Finding a target band gap among crystals of space group Cm

The task is to find, among 9 crystals of space group Cm, one with a band gap of 0.598 eV, to within 0.090 eV. Each candidate is calculated separately with PBE+D3(BJ) in Quantum ESPRESSO. Before these calculations, the structures had been relaxed with another method, PBE. Before the search begins, the mean atomic mass is already available for every candidate, as shown below.

```
candidate    mean atomic mass (u)
GaInSbAs                    95.31
Zn5Cd3Se3S5                 66.33
Al2InAsP2                   50.94
In4As2PN                    81.76
Al2GaInO6                   33.45
CsAgH4SO5                   29.74
AlIn2AsP2                   65.58
AlGaIn3Sb5                 105.00
GaB5P6                      25.80
```

Earlier data on crystals of space group Cm show a tendency that helps here. Those with a higher mean atomic mass mostly have a smaller band gap, and the next candidate is chosen accordingly.

The first candidate is CsAgH4SO5, with a band gap of 3.029 eV.

The value is too high. A higher mean atomic mass should help, so GaInSbAs (95.31 u) is next. Its result is 0.000 eV.

The last two points, on a straight line, reach the target at a mean atomic mass near 82.36 u. The nearest candidate still untried is In4As2PN (81.76 u), which gives 0.000 eV.

The value is too low. A lower mean atomic mass should help, so AlIn2AsP2 (65.58 u) is next. Its result is 0.619 eV.

This crystal meets the target of 0.598 eV, and the search stops after four runs.